## Finding the biaxial strain in the (0001) plane that gives Ga3InTeSe3 (P3m1) the wanted effective hole mass

Problem: at which biaxial strain in the (0001) plane does the effective hole mass of Ga3InTeSe3 (P3m1) reach 0.20 mₑ, to within 0.01 mₑ? We answer this with PBEsol+D3(BJ) calculations in SIESTA 5.4.2. The structures used here were not relaxed with the same method: they had been relaxed with PBE+D3(BJ) beforehand. Keep in mind that calculations are available only at -2.4, -1.6, -0.8 and 0 %, so the answer has to be one of these settings.

The first run, at 0 %, gives 0.12 mₑ. A value that is too low at an extreme setting leaves only one direction open. Accordingly, -0.8 % was examined next, and it gave 0.16 mₑ. A linear estimate from the last two points puts the target near -1.60 %. We take the closest setting, -1.6 %, and obtain 0.20 mₑ. The target is met within the tolerance, and the search is complete.